At which share of N replaced by C does the lattice parameter c of TaNbN2 (C2) come to 5.84 Å, within 0.01 Å? This is determined below with PBE in VASP. The settings considered here are restricted to 0, 33.3, 66.7, 83.3 and 100 %.

At 66.7 %, a value of 5.93 Å is obtained.

Since the value is too high and the direction of change is not yet known, a second calculation is carried out at 0 %, yielding 5.84 Å. This lies within the tolerance, and the search was concluded after two runs.